## Crystals of space group Fm-3m that contain oxygen screened by band gap

The search covers 10 crystals of space group Fm-3m that contain oxygen. Goal: a band gap of 1.95 eV, within 0.10 eV. Each candidate is run separately with HSE06 in VASP. Known from earlier calculations, the formation energy values of the candidates are as follows.

```
candidate  formation energy (eV/atom)
Ca6SiGeO2                       −1.56
Ba2ScRuO6                       −2.63
Ca2ScTaO6                       −3.23
Ba2TiPbO6                       −2.51
Ba2TiSnO6                       −2.80
Sr2VAlO6                        −2.95
CaGe2PbO6                       −1.82
NbAlPb2O6                       −2.22
BaSrGe2O6                       −2.24
Ba2TaAsO6                       −2.54
```

Earlier results for crystals of space group Fm-3m that contain oxygen show that a higher formation energy mostly goes with a smaller band gap. This guides the choice. The first candidate is Sr2VAlO6. Its band gap comes out as 2.64 eV. Above target, so Ba2ScRuO6 is chosen for its higher formation energy of −2.63 eV/atom. It yields 1.90 eV. With this result, the crystal sought is identified.